# The band gap of Zn6SeS5 (P3m1) as a function of biaxial strain in the (0001) plane

At what biaxial strain in the (0001) plane is the band gap of Zn6SeS5 (P3m1) equal to 1.53 eV, within 0.01 eV? We settle this with PBEsol calculations in GPAW. Calculations can be done at -3, -2, -1 and 0 % and at no other settings.

Starting at 0 %, we obtain 1.58 eV.

We started at the edge of the range and landed too high. From here the search can only go one way, so we try -2 %. This gives 1.52 eV. This is within the tolerance, and no further runs are needed.